Which of the crystals that contain tantalum has the wanted net spin moment per atom?

Exercise: which of 8 crystals that contain tantalum has a net spin moment per atom of 0.201 μB, within 0.008 μB? The net spin moment per atom is calculated with LDA in the unnamed plane-wave code, one candidate at a time. The table lists the mean nearest-neighbour distance for each candidate. These values come from earlier calculations.

| candidate | structure | mean nearest-neighbour distance (Å) |
|---|---|---|
| Ta2VWO8 | P2/m | 1.96 |
| TaNbVWO8 | Pm | 1.94 |
| TaReW2S8 | P-6m2 | 2.40 |
| TaVO4 | Cmmm | 1.96 |
| TiTa2VO8 | Cm | 1.88 |
| TiTaO4 | Cmmm | 1.97 |
| TiTaNbVO8 | Cm | 1.88 |
| TaRuO4 | Cmmm | 1.98 |

Among crystals that contain tantalum, a larger mean nearest-neighbour distance mostly goes with a smaller net spin moment per atom. This is known from earlier results, and it guides our choice. The first candidate is Ta2VWO8. Its net spin moment per atom comes out as 0.141 μB. We are too low. A crystal with a smaller mean nearest-neighbour distance should help. TiTa2VO8 has 1.88 Å and gives 0.197 μB. This crystal meets the target of 0.201 μB. We stop after two runs.